Finding the biaxial strain in the (001) plane at which TaCrP8 (C2) reaches a wanted in-plane stress

For TaCrP8 (C2), we ask which biaxial strain in the (001) plane gives an in-plane stress of 3.431 GPa, with a tolerance of 0.600 GPa, and answer it with PET-OMat-S runs in UPET. Runs can be performed at -2, -1, +1 and +2 %, but not at any intermediate setting.

Our first run is at -1 % and gives -3.448 GPa.

So far the value is too low. We know that more stretching needs more tensile stress, so the search continues with +2 % and obtains 5.450 GPa.

Drawing a straight line through the latest two points puts the target near +1.3 %. At +1 %, the closest setting, the result is 3.054 GPa.

The result falls within the tolerance, and no further runs are needed.